The search covers 12 crystals that contain germanium. The goal is a band gap of 3.515 eV within 0.200 eV, calculated for each candidate in turn with r2SCAN in the unnamed code. All calculations use geometries relaxed beforehand with PBEsol.

The table below lists the mean atomic mass of every candidate, which is already known.

| candidate | structure | mean atomic mass (u) |
|---|---|---|
| NiPdSiGe | P2_1/m | 66.46 |
| Ge3CO8 | C2 | 29.82 |
| GeSn3O8 | I-42m | 46.40 |
| Hf2CoCuGe2 | R3m | 104.12 |
| Na2GeO2 | P2_12_12_1 | 30.12 |
| FeNi3Ir3Ge | P4mm | 110.15 |
| LuScGe2O7 | C2 | 43.38 |
| Ge7SnPb6 | C2 | 133.59 |
| Na6WGeO8 | P2 | 32.65 |
| Si2GeSnO8 | Imm2 | 31.29 |
| ZrSi5Ge2C4 | P3m1 | 35.41 |
| LuPdGe | P6_3mc | 118.01 |

Among crystals that contain germanium, those with a higher mean atomic mass mostly have a smaller band gap in earlier results, and this guides our choice.

Hf2CoCuGe2 comes first, with a band gap of 0.934 eV. Since the value falls short of the target, GeSn3O8 comes next, with a lower mean atomic mass of 46.40 u. It gives 1.691 eV. The value is too low. Next is Ge3CO8, whose mean atomic mass of 29.82 u is lower, and the result is 4.123 eV. From a linear estimate, the target sits at a mean atomic mass of about 33.97 u. Na6WGeO8, with 32.65 u, is the nearest candidate left and gives 3.488 eV. Na6WGeO8 meets the target with 3.488 eV, after four runs.